Finding the pressure that gives Li13Sn5 (P-3m1) a target lattice parameter c

The target is a lattice parameter c of 16.29 Å for Li13Sn5 (P-3m1), within 0.05 Å. We calculate with r2SCAN in the unnamed code to locate the pressure that gives it. Runs are available at 0, 3, 6 and 9 GPa and at no other setting.

The search begins at 0 GPa, which gives 17.03 Å. With the value too high, the study turns to the side that the physics favours, because pressure usually shortens the lattice parameters. It runs 3 GPa and obtains 16.61 Å.

From the last two runs, a linear estimate puts the target at about 5.3 GPa. The run at 6 GPa, the nearest available setting, returns 16.29 Å. This is within the tolerance, so the search ends.

The table below lists every run described above, in the order we carry them out.

\begin{tabular}{lr}
\hline
pressure (GPa) & c (Å) \\
\hline
0 & 17.03 \\
3 & 16.61 \\
6 & 16.29 \\
\hline
\end{tabular}